How the biaxial strain in the (100) plane can bring TiSnPb2O6 (Pmm2) to a wanted minimum direct gap

Using GPAW with PBE, runs at several settings were made to find the biaxial strain in the (100) plane at which the minimum direct gap of TiSnPb2O6 (Pmm2) is 1.946 eV, within 0.010 eV. Only the settings -1.5, -0.75, 0, +0.75 and +1.5 % were available for the runs.

Starting at -1.5 %, the calculation returns 2.002 eV.

Run one used an end setting and came out too high. That leaves settings on one side only. Next is 0 %, which gives 1.891 eV.

According to a straight line through the last two points, the target lies at about -0.74 %. The nearest setting that can be used is -0.75 %, which gives 1.948 eV.

This meets the target of 1.946 eV within the tolerance, which brought the search to an end.

All the runs discussed so far are summarised below in the sequence in which they were performed.

| strain (%) | minimum direct gap (eV) |
|---|---|
| -1.5 | 2.002 |
| 0 | 1.891 |
| -0.75 | 1.948 |